For 10 crystals of space group I-4 that contain fluorine, PBE+U calculations in VASP 6.6.1 determine the band gap on the k-point mesh one crystal at a time until one matches 2.01 eV within 0.10 eV. Gaps under 0.1 eV are given as zero.

The table below lists the mean atomic mass of each candidate, which is already known.

| candidate | mean atomic mass (u) |
|---|---|
| Li2ZrFeF8 | 26.1 |
| HfMnCu2F8 | 42.7 |
| CaLi2VF8 | 21.4 |
| CsNi4F13 | 34.1 |
| Li2ZrMnF8 | 26.0 |
| RbMn4F13 | 30.7 |
| CaVCu2F8 | 30.8 |
| ZrMnCu2F8 | 35.4 |
| Li2HfCoF8 | 33.6 |
| RbCr4F13 | 30.0 |

This trend holds for crystals of space group I-4 that contain fluorine in earlier results: as the mean atomic mass gets higher, the band gap on the k-point mesh mostly gets smaller. It guides which candidate comes next.

For CaLi2VF8, the first candidate, the calculation yields 2.31 eV. Too high, so we choose Li2ZrMnF8, whose mean atomic mass is higher at 26.0 u. Its result is 4.97 eV. The rule of thumb fails for Li2ZrMnF8, whose result moves away from the target. Other factors besides the mean atomic mass matter. Since the value is too high, we move to a higher mean atomic mass and calculate ZrMnCu2F8 (35.4 u), which yields 0.61 eV. The last two results, joined by a straight line, point to a mean atomic mass of about 32.4 u. Of the candidates left, Li2HfCoF8 lies closest with 33.6 u. It gives 4.02 eV. A linear estimate through the last two results gives a mean atomic mass of about 34.7 u for the target. CsNi4F13, at 34.1 u, comes closest among those left and yields 1.96 eV. With this result inside the tolerance, the search is complete.